### Which biaxial strain in the (0001) plane gives WS2 (P6_3/mmc) the wanted maximum zone-centre phonon frequency without LO shift

I looked for the biaxial strain in the (0001) plane that brings the maximum zone-centre phonon frequency without LO shift of WS2 (P6_3/mmc) to 450.0 cm⁻¹, within 0.6 cm⁻¹, using PBE+D3(BJ) in VASP and trying one setting after another. Runs are possible only at -3, -2, -1 and 0 %, so that is the set of settings to choose from.

The first run, at 0 %, gave 438.2 cm⁻¹. Since the starting run sat at the extreme end of the range and its result was already too low, the search could only move the other way. I tried -1 % next and got 442.6 cm⁻¹.

The last two runs, joined by a straight line, point to about -2.7 %. I ran the nearest setting available, -3 %, which came out at 450.4 cm⁻¹. Since this lies within the tolerance, the search was complete after three runs.